The task is to find a crystal with an effective electron mass of 0.566 mₑ, within 0.020 mₑ. There are 13 crystals that contain selenium to choose from. We calculate them one by one with PBEsol in GPAW 26.7.0.

The table shows the band gap for each candidate. These values come from earlier calculations.

\begin{tabular}{lrr}
\hline
candidate & structure & band gap (eV) \\
\hline
Zn2Cd4Se5S & P3m1 & 0.59 \\
Zn4TeSe2S & Cm & 0.87 \\
Mg3CdSe3S & R3m & 2.02 \\
GaAg2BSe4 & I-4 & 0.79 \\
Zn4SeS3 & Pmm2 & 1.73 \\
NaLiIn2Se4 & I-4 & 1.53 \\
Hf2Se3S & C2 & 1.61 \\
CsGaSe3 & P2\_1/c & 1.60 \\
MgZnSnSe4 & I-4 & 1.19 \\
LiBiTeSe & Pmn2\_1 & 0.74 \\
Ge2SeS3 & C2 & 1.91 \\
Zn4Te3Se & I-42m & 1.16 \\
NaGaSe2 & I4/mcm & 1.54 \\
\hline
\end{tabular}

For crystals that contain selenium, earlier results link band gap and effective electron mass. Where the band gap is larger, the effective electron mass is mostly larger too. This helps us pick candidates.

We start with Hf2Se3S. The result is 1.104 mₑ. This lies above the target. So we move to a smaller band gap. LiBiTeSe has 0.74 eV and gives 0.290 mₑ. Linear estimate puts the band gap at about 1.03 eV, so Zn4Te3Se (1.16 eV) is next. It gives 0.087 mₑ. The result for Zn4Te3Se moved away from the target, against the rule of thumb. So the band gap is not all that counts. We continue the search. Since the value lies below the target, we move to a larger band gap and take CsGaSe3, at 1.60 eV. It yields 0.563 mₑ. The result is close enough to 0.566 mₑ, and the search stops here.